NaNO3 (R-3c): adjusting the biaxial strain in the (0001) plane to set the volume per atom

To find the biaxial strain in the (0001) plane at which NaNO3 (R-3c) has a volume per atom of 12.38 Å³ (within 0.01 Å³), I ran SevenNet-l3i5+D3(BJ) calculations in SevenNet. Only -0.75, 0, +0.75 and +1.5 % are available as settings for the runs.

A first calculation at 0 % returns 12.45 Å³. So far the value is too high. The next setting follows from the fact that stretching a crystal usually gives it more volume, which points to −0.75 %. Its result is 12.37 Å³. That result is within the tolerance of the target, which ends the search. The runs, interpolated, place exactly 12.38 Å³ at around −0.656 %.